At what pressure is the mean nearest-neighbour distance of Co4NiSi10 (Immm) 2.2447 Å, to within 0.0010 Å? We find out with LDA calculations in CP2K. Runs are possible only at 0, 2, 4 and 8 GPa.

Starting at 0 GPa, the calculation returns 2.2728 Å. With the value too high, the search turns to 2 GPa, because pressure usually brings the atoms closer together. The run gives 2.2655 Å. The last two runs, joined by a straight line, point to about 7.7 GPa. The next run, at 8 GPa, the nearest available setting, gives 2.2453 Å. That is within the tolerance. The search ends after three runs.

Here are the runs, listed in the order in which they were carried out.

```
pressure (GPa),mean nearest-neighbour distance (Å)
0,2.2728
2,2.2655
8,2.2453
```